At which biaxial strain in the (001) plane does VF2 (rutile) have a maximum zone-centre phonon frequency without LO shift of 429 cm⁻¹, within 1 cm⁻¹? This is determined with MACE-MPA-0 calculations in MACE 0.3.16. Only the following settings are available for runs: -1, -0.5, 0, +0.5 and +1 %.

At 0 %, the result is 424 cm⁻¹.

The first value was too low. A run at -0.5 %, made to find the direction, gives 429 cm⁻¹.

With this result inside the tolerance, the search ends. It took two runs.